The minimum direct gap of TiSiO4 (P-3m1) should come to 3.266 eV, within 0.004 eV. Calculations in SIESTA 5.4.2 with LDA show at which pressure this happens. The crystal structures come from an earlier relaxation with r2SCAN. Runs are possible only at 0, 2, 4, 6 and 8 GPa.

The first try uses 0 GPa and yields 3.181 eV. The first run uses the setting at one end of the range and gives a value that is too low. Only settings on one side remain, so 2 GPa comes next. It gives 3.208 eV. A straight line through the last two results puts the target at roughly 6.3 GPa. At 6 GPa, the nearest setting available, the value is 3.251 eV. The last two runs, joined by a straight line, point to about 7.4 GPa. The next run, at 8 GPa, the nearest available setting, gives 3.266 eV. This lies within the tolerance, so the search ends after four runs.